Which of 11 single layers that contain selenium has an electron affinity of 4.771 eV, within 0.060 eV? Candidates are calculated one at a time, using LDA in GPAW. These calculations start from structures relaxed with PBE+D3(BJ). The table lists the band gap for each candidate. The values come from earlier calculations.

| candidate | band gap (eV) |
|---|---|
| HfPt2Se6 | 0.6 |
| MoSe2 | 1.5 |
| P2Se3 | 1.9 |
| ZrHfSe3S | 0.4 |
| GeSn2Se6 | 0.3 |
| Bi2SbAsTe5Se | 0.5 |
| Sb4Te5Se | 0.6 |
| BiSb3Te5Se | 0.6 |
| ZnSe | 2.2 |
| Zr2HfSe6 | 0.2 |
| SnSe2 | 0.6 |

Earlier results for single layers that contain selenium show a trend. Those with a larger band gap mostly have a smaller electron affinity. This guides the choice.

First up: BiSb3Te5Se, with a calculated electron affinity of 4.621 eV. That is too low. The next candidate has a smaller band gap: ZrHfSe3S, at 0.4 eV. It gives 5.424 eV. The result exceeds the target. So the search moves to a larger band gap, picking Bi2SbAsTe5Se (0.5 eV). The result is 4.774 eV. This is the crystal sought. The search ends after three runs.